Using PBE in VASP, candidates from 13 crystals that contain niobium are calculated one after another until one has a formation energy of −1.256 eV/atom, within 0.100 eV/atom.

Candidates and their mean nearest-neighbour distance, known from earlier calculations:

| candidate | structure | mean nearest-neighbour distance (Å) |
|---|---|---|
| TaNb2WGe4 | R3m | 2.59 |
| Nb4BPSe2 | P-3m1 | 2.46 |
| Zr3Hf2NbC3N3 | P31m | 2.26 |
| NbMoSi2Ge2 | F222 | 2.58 |
| Na2TaNbO6 | R3 | 2.03 |
| HfTaNbN3 | I4mm | 2.19 |
| Li2TaNbO6 | Fm-3m | 2.14 |
| Ta2NbP3 | P-6m2 | 2.54 |
| NbGaBi | Cc | 2.82 |
| TaNbAsP | P3m1 | 2.56 |
| TaNbSiGe | Pmmm | 2.63 |
| Nb2SiC | R-3m | 2.33 |
| ErNbO4 | Cmmm | 2.03 |

Earlier results for crystals that contain niobium show that those with a larger mean nearest-neighbour distance mostly have a higher formation energy. This guides the choice here.

1. The first candidate is Li2TaNbO6. Its formation energy comes out at −2.517 eV/atom.
2. Too low, so next is Ta2NbP3, with its larger mean nearest-neighbour distance (2.54 Å). It comes out at −0.971 eV/atom.
3. On a straight line through the last two points, the target lies near a mean nearest-neighbour distance of 2.47 Å. Nb4BPSe2 (2.46 Å) is nearest and yields −0.676 eV/atom.
4. Against the rule of thumb, Nb4BPSe2 moved the result away from the target, so mean nearest-neighbour distance alone does not decide. The search continues. Since the last result exceeded the target, Nb2SiC was tried next, as its mean nearest-neighbour distance of 2.33 Å was smaller. It gave −0.455 eV/atom.
5. This runs against the rule of thumb: Nb2SiC lands further from the target. Mean nearest-neighbour distance is not the only factor. As the value was above the target, HfTaNbN3 was calculated next, having a smaller mean nearest-neighbour distance, 2.19 Å. It gave −1.226 eV/atom.

With this result the search is complete: this crystal meets −1.256 eV/atom.